A search among crystals with the rock-salt structure for a crystal with a given lattice parameter a

Which of 11 crystals with the rock-salt structure has a lattice parameter a of 7.006 Å, within 0.080 Å? We calculate the lattice parameter a one candidate at a time with SevenNet-0+D3(BJ) in SevenNet 0.13.0.

The following table collects the mean atomic mass, which is known in advance for all candidates.

| candidate | mean atomic mass (u) |
|---|---|
| RbF | 52.23 |
| NaCl | 29.22 |
| MgSe | 51.64 |
| GaN | 41.87 |
| CsF | 75.95 |
| CsBr | 106.41 |
| CdS | 72.23 |
| KBr | 59.50 |
| KI | 83.00 |
| LiCl | 21.20 |
| RbBr | 82.69 |

For crystals with the rock-salt structure, earlier results indicate that the lattice parameter a is mostly larger where the mean atomic mass is higher, and the search made use of this.

The first calculation, for MgSe, yields 5.436 Å.

Since the result lies below the target, we turn to a crystal with a higher mean atomic mass, namely CsBr (106.41 u), which yields 7.282 Å.

The value exceeds the target, so the next candidate has a lower mean atomic mass. This is KI, with 83.00 u, and it gives 7.020 Å.

The search thus ends with this crystal as the one that was sought.